The question here is at which biaxial strain in the (001) plane the mean nearest-neighbour distance of HfTi2O5 (Cm) reaches 1.996 Å, within 0.003 Å. Calculations with PBEsol in the unnamed code are used to answer it. Calculations are available only at the following settings: -2.4, -1.2, 0, +1.2 and +2.4 %.

Starting at +1.2 %, the result is 1.983 Å. With the result too low, we can rely on a simple physical fact: stretching a crystal usually moves its atoms apart. The setting that this suggests next is +2.4 %, and it gives 1.996 Å. That is close enough to the target of 1.996 Å, and the search stops.